Here we search 13 point defects in crystals that contain silicon for one with a maximum gap near the Fermi level of 0.613 eV, with a tolerance of 0.100 eV. Each step is a PBEsol calculation in the unnamed code for a single candidate.

The table below lists the distance to the site's neighbours of each candidate, taken from earlier calculations.

| candidate | crystal structure | defect | mean distance to neighbours (Å) |
|---|---|---|---|
| SiGe3Sn2N8 | Cm | In-doped, cell of 28 atoms | 2.17 |
| Ga4SiSnO10 | Amm2 | 3.33% N | 1.93 |
| TiSiO4 | C2 | Zr-doped, cell of 36 atoms | 1.95 |
| In2Si2O7 | C2/m | H-doped, cell of 44 atoms | 1.53 |
| Mg2HfSiO6 | R3 | Sb-doped, cell of 40 atoms | 2.14 |
| ZrHfSi2O8 | Cm | Nb-doped, cell of 36 atoms | 2.04 |
| VCoSi | half-Heusler | 12.5% Pd | 2.44 |
| CdSiAs2 | I-42d | 10% Ga | 2.52 |
| SiGe2SnO8 | Cmm2 | 12.5% Ga | 1.97 |
| CdCu2SiTe4 | I-42m | Sb-doped, cell of 32 atoms | 2.59 |
| SiGeSnN4 | Pm | In-doped, cell of 28 atoms | 2.06 |
| YScSi2O7 | C2 | Al-doped, cell of 33 atoms | 1.75 |
| TiNi4SiO8 | F-43m | Ga-doped, cell of 28 atoms | 2.00 |

Earlier results for point defects in crystals that contain silicon show that those with a larger distance to the site's neighbours mostly have a smaller maximum gap near the Fermi level. We can use this to guide our choice.

Starting with H-doped In2Si2O7, we get a maximum gap near the Fermi level of 2.916 eV.

Too high. The next candidate should have a larger distance to the site's neighbours, so we take Ga-doped TiNi4SiO8, at 2.00 Å, and get 0.795 eV.

If the distance to the site's neighbours and the result were linked by a straight line, the target would sit at about 2.04 Å. We choose Nb-doped ZrHfSi2O8, whose distance to the site's neighbours of 2.04 Å is closest, and get 3.175 eV.

The rule of thumb did not hold for Nb-doped ZrHfSi2O8, whose result moved away from the target. Other things besides the distance to the site's neighbours play a role, so the search goes on. To bring the value down toward the target, we try CdSiAs2 with 10% Ga, with a larger distance to the site's neighbours of 2.52 Å. The result is 0.453 eV.

From a linear estimate through the last two points, the target lay near a distance to the site's neighbours of 2.49 Å. The nearest candidate left was VCoSi with 12.5% Pd, with 2.44 Å. Its result was 0.499 eV.

A linear estimate from the last two results suggests a distance to the site's neighbours of about 2.24 Å. Among the crystals still left, In-doped SiGe3Sn2N8 is nearest, at 2.17 Å. Its result is 0.650 eV.

This is within the tolerance of the target, so this crystal is the one we were looking for.